**Steering the volume per atom of GaAlN2 (P3m1) with the strain along [0001] under uniaxial stress**

This search looks for the strain along [0001] under uniaxial stress that gives GaAlN2 (P3m1) a volume per atom of 10.99 Å³, within 0.01 Å³. Each run is a calculation with PET-OMat-S+D3(BJ) in UPET. The calculations could be run only at -1, 0, +1 and +2 %.

At -1 %, the first calculation yields 10.88 Å³. So far the value is too low. Physics tells us that stretching a crystal usually gives it more volume. That points the search toward 0 %. The run there gives 10.95 Å³.

By a linear estimate, the target lies near +0.6 %. The next run uses the closest setting, +1 %. It returns 11.02 Å³. The two neighbouring settings 0 % and +1 % enclose the target of 10.99 Å³. Yet neither result lands within the tolerance. There is no setting in between to try. The best available is +1 %, at 11.02 Å³. A linear estimate places the target near +0.6 %.